Out of 13 crystals that contain nitrogen, the goal is one with a maximum zone-centre phonon frequency without LO shift of 932.37 cm⁻¹, within 20.00 cm⁻¹. Candidates are calculated one after another with MACE-MPA-0 in MACE.

From earlier calculations we already know the mean nearest-neighbour distance of each candidate:

```
candidate   structure  mean nearest-neighbour distance (Å)
VWN2             P3m1                                 1.87
Si3N4           Fd-3m                                 1.82
Ta3NbN4O4          Cm                                 1.96
SrGe6N8          Imm2                                 1.90
SiGe5N8          R-3m                                 1.92
GaIn2As2N        P3m1                                 2.35
In6P5N           P31m                                 2.42
Ta2AlCN2           Pm                                 2.09
Hf3Al2MoN2       P3m1                                 2.36
MoN          P6_3/mmc                                 2.16
Zr4HfWN6           Pm                                 2.23
VRuN2             P-6                                 1.97
Li3Ag3AsN        P3m1                                 2.42
```

What helps in picking candidates is that, for crystals that contain nitrogen, earlier results mostly pair a larger mean nearest-neighbour distance with a lower maximum zone-centre phonon frequency without LO shift.

First up is VRuN2, with a maximum zone-centre phonon frequency without LO shift of 447.46 cm⁻¹.

The result is below the target, so I moved to a crystal with a smaller mean nearest-neighbour distance, namely Si3N4 (1.82 Å). That gives 939.48 cm⁻¹.

So this crystal is the one, found after two runs.